The task is to find the share of Ti replaced by Zr at which TiSe2 (CdI2 type) has a band gap of 0.66 eV, to within 0.05 eV. The calculations use HSE06+D3(BJ) in VASP 6.6.1. The atomic positions and cell shapes come from an earlier relaxation with r2SCAN+D3(BJ). Only the following settings are available for runs: 0, 50, 75 and 100 %.

Starting at 0 %, we find 0.00 eV. An initial calculation at the limit of the range gave a value below the target. Only settings in one direction are therefore left, and 50 % follows with 0.42 eV. Drawing a straight line through the last two results, we expect the target near 79 %. We run at 75 %, the closest setting available, and obtain 0.67 eV. The value falls within the tolerance, so no further runs are needed. In all, the search took three runs.